The aim was to find the biaxial strain in the (10-10) plane at which the density of MnS (NiAs type) came to 5.238 g/cm³, within 0.010 g/cm³. The runs used PBEsol in VASP. Only a fixed set of settings was available for the simulations: -1, -0.5, 0, +0.5 and +1 %.

The initial run was made at 0 % and gave 5.349 g/cm³.

With the current value too high, the search drew on a basic fact: stretching a crystal usually lowers its density. Following it, the next run was made at +1 % and gave 5.232 g/cm³. That was close enough to 5.238 g/cm³, and the search ended after two runs.